## Screening crystals that contain boron for a target band gap

Calculations with optB88-vdW in CP2K 2026.2 were made one candidate at a time to find which of 12 crystals that contain boron had a band gap of 3.130 eV, with a tolerance of 0.100 eV. The crystal structures had been relaxed beforehand with PBE. The table below lists the mean atomic mass of the candidates, which was known before the search began.

| candidate | mean atomic mass (u) |
|---|---|
| ScAl4BN6 (P3m1) | 20.6 |
| Al2InBN4 (Pm) | 29.5 |
| LiAgSi2B2 (P-3m1) | 32.1 |
| GaInBN3 (P3m1) | 39.6 |
| LiAgGe2B2 (P-3m1) | 46.9 |
| YAl2BN4 (Pm) | 26.2 |
| LiAgB2C2 (P-3m1) | 26.7 |
| Al2GaBN4 (Pm) | 23.8 |
| AlGaB2N4 (P3m1) | 21.8 |
| B6P (R-3m) | 13.7 |
| AlB4Sb5 (Imm2) | 67.9 |
| B2PN (P3m1) | 16.7 |

Among crystals that contain boron, a higher mean atomic mass had mostly gone with a smaller band gap in earlier results. The choice of candidates followed this trend. The first crystal calculated was Al2GaBN4. Its band gap came out at 3.666 eV. As the value was above the target, LiAgB2C2 was calculated next, having a higher mean atomic mass, 26.7 u. It gave 0.000 eV. Since the result was too low, the search moved to YAl2BN4, a crystal with a lower mean atomic mass of 26.2 u. Its value was 1.992 eV. At this stage the search was ended, having found no crystal that met the requirement. The guiding rule, applied to the results so far, called for a mean atomic mass between 23.8 u and 26.2 u. The untried candidates were examined and none lay within those bounds. Al2GaBN4 had given the nearest result, with 3.666 eV.